The task is to find the biaxial strain in the (11-20) plane at which LiTiS2 (P-3m1) has a volume per atom of 15.831 Å³, within 0.030 Å³. Calculations with PBE, run in SIESTA 5.4.2, provide the answer. The available runs cover -0.8, 0, +0.8 and +1.6 % and nothing in between.

We start at 0 % and obtain 16.029 Å³. It is known that stretching a crystal usually gives it more volume. With the current value too high, the search moves to −0.8 % and obtains 15.832 Å³. With the target reached within the tolerance, no further runs are needed. In total the search took two runs.